Choice of the biaxial strain in the (010) plane for a given density of Li4TeO5 (P-1)

The aim is to find the biaxial strain in the (010) plane at which Li4TeO5 (P-1) has a density of 4.23 g/cm³, to within 0.01 g/cm³. Calculations use MACE-MPA-0 in MACE. The available settings are -4.5, -3, -1.5 and 0 %. No other settings can be run.

At 0 %, the first run gives 4.06 g/cm³. The current result is too low. It is known that stretching a crystal usually lowers its density. This points to -3 %, which gives 4.21 g/cm³. The step helped but was not enough. A run further on, at -4.5 %, gives 4.27 g/cm³. The results for -4.5 % and -3 % lie on either side of 4.23 g/cm³. The two settings are neighbours, and both results miss the tolerance. -3 % is the closest, with 4.21 g/cm³. A straight line between the results reaches the target at roughly -3.5 %.